For MoSnSe4 (P-3m1), the pressure is varied until the volume per atom is within 0.06 Å³ of 21.56 Å³. The runs use PBE+D3(BJ) in VASP. Only the following settings can be computed: 0, 1, 2 and 3 GPa.

The search begins at 2 GPa, which gives 21.19 Å³.

The next run uses 1 GPa and gives 21.56 Å³. It was chosen because the value so far is too low and pressure lowers the volume per atom. This is within the tolerance, and the search ends here.